Search among crystals of space group P6_3mc for a target maximum zone-centre phonon frequency without LO shift

Our aim was to identify, among 11 crystals of space group P6_3mc, a crystal with a maximum zone-centre phonon frequency without LO shift of 603.57 cm⁻¹ to within 30.00 cm⁻¹. Each candidate's maximum zone-centre phonon frequency without LO shift was calculated in turn with PBE in VASP 6.6.1.

Previous calculations provide the mean nearest-neighbour distance for all candidates, which are summarised in the table that follows.

\begin{tabular}{lr}
\hline
candidate & mean nearest-neighbour distance (Å) \\
\hline
HgCdTe2 & 2.872 \\
ZrC & 2.224 \\
ZnO & 2.004 \\
NbGaC2 & 2.028 \\
ZnS & 2.358 \\
ZnSe & 2.485 \\
AsH4F & 1.341 \\
HfC & 2.160 \\
NbInC2 & 2.066 \\
GeSiC2 & 1.915 \\
ZnTe & 2.676 \\
\hline
\end{tabular}

Earlier results for crystals of space group P6_3mc show that those with a larger mean nearest-neighbour distance mostly have a lower maximum zone-centre phonon frequency without LO shift, and this was used to guide the choice of candidates.

For AsH4F, the first candidate, the maximum zone-centre phonon frequency without LO shift turned out to be 3277.25 cm⁻¹. Since the value lay above the target, the next candidate was ZnTe, which has a larger mean nearest-neighbour distance of 2.676 Å, and its calculation returned 186.21 cm⁻¹. Following a straight line through the previous two results, we looked for a mean nearest-neighbour distance near 2.496 Å. The best match left was ZnSe, with 2.485 Å, and it gave 226.48 cm⁻¹. With the value below the target, we moved to ZrC, whose mean nearest-neighbour distance of 2.224 Å is smaller, and found 585.87 cm⁻¹. This is the crystal that was sought, so the search ended here after four runs.